Calculations with PET-OMat-S, carried out in UPET for one candidate after another, are used to find which of 11 crystals of space group R3 has a bulk modulus of 112 GPa within 5 GPa.

As a starting point, the volume per atom of each candidate is taken from earlier calculations and shown in the table.

\begin{tabular}{lr}
\hline
candidate & volume per atom (Å³) \\
\hline
Ru4Ge3Pb & 15.87 \\
LiNbMoO6 & 12.31 \\
Al3GaS6 & 17.83 \\
Ir4Si3Ge & 13.97 \\
Ti3Si3N8 & 11.31 \\
Fe4TeS7 & 14.06 \\
Sc2AlFeO6 & 10.65 \\
TiMnAl2O6 & 9.92 \\
Al5In4Ni6 & 15.72 \\
Ca3Si5Ge & 21.79 \\
In8AsN7 & 16.19 \\
\hline
\end{tabular}

Within crystals of space group R3, earlier results show the bulk modulus mostly falling as the volume per atom rises, so that a larger volume per atom points to a lower bulk modulus. This guides the selection.

The search starts with Fe4TeS7. Its bulk modulus is 150 GPa.

With the last value too high, In8AsN7 is taken next, as its volume per atom (16.19 Å³) is larger. The calculation yields 98 GPa.

According to a straight line through the two most recent results, the target corresponds to a volume per atom of about 15.62 Å³. Of the crystals not yet calculated, Al5In4Ni6, with 15.72 Å³, lies nearest, and it gives 112 GPa.

Here the target of 112 GPa is met, and the crystal in question has been found after three runs.